### Volume per atom of CoNi2Si6 (I4/mmm) as a function of biaxial strain in the (110) plane

For CoNi2Si6 (I4/mmm), the volume per atom is to be brought to 13.066 Å³, within 0.004 Å³, by choice of biaxial strain in the (110) plane. Each run is a calculation with SevenNet-l3i5 in SevenNet 0.13.0. The set of settings for which results can be obtained is limited to -1, -0.5, 0, +0.5 and +1 %.

A first calculation at 0 % returns 13.101 Å³.

The current result is too high. It is known that stretching a crystal usually gives it more volume. The search therefore moves to -1 %, which yields 13.058 Å³.

The results at -1 % and 0 % bracket the target. A run at -0.5 %, which lies between them, gives 13.079 Å³.

Between -1 % and -0.5 % there is no further setting, and the target 13.066 Å³ falls between their results. Neither is within the tolerance. The best available setting is -1 %, which gives 13.058 Å³. Interpolating linearly gives an estimate of about -0.81 %.